The aim was to find the thickness of a film with (10-10) faces that brings the minimum direct gap of LiI (wurtzite) to 4.686 eV, within a tolerance of 0.010 eV, on the basis of TPSS calculations carried out in VASP. Structural relaxation preceded these calculations and was done with PBE. Runs can be carried out only at 4, 7.9, 11.9 and 15.8 Å, with no intermediate settings.

The first run, at 11.9 Å, gives 4.712 eV. Being too high, this value called for a second run to establish the direction, and at 7.9 Å we find 4.792 eV. The value moved away from the target. Going in the opposite direction, to 15.8 Å, gives 4.684 eV. This value is within the tolerance, so the search ends after three runs.

The table below lists all of the runs described above, in the order in which they were carried out.

| thickness (Å) | minimum direct gap (eV) |
|---|---|
| 11.9 | 4.712 |
| 7.9 | 4.792 |
| 15.8 | 4.684 |